This page records a search for the strain along [010] under uniaxial stress that gives ScAlGa2N4 (Pm) a mean nearest-neighbour distance of 1.951 Å, within 0.001 Å. All runs were made with PBE in VASP. Only the settings -2, -1, 0, +1 and +2 % can be used for the runs.

First, −2 % is tried. This gives 1.944 Å. Because stretching a crystal usually moves its atoms apart, a value that is too low indicates on which side the next setting should lie. The setting 0 % was taken and yielded 1.948 Å. Since the last step was in the right direction but too small, +1 % is calculated next, yielding 1.951 Å. With this, the target of 1.951 Å is met within the tolerance, and the search is ended.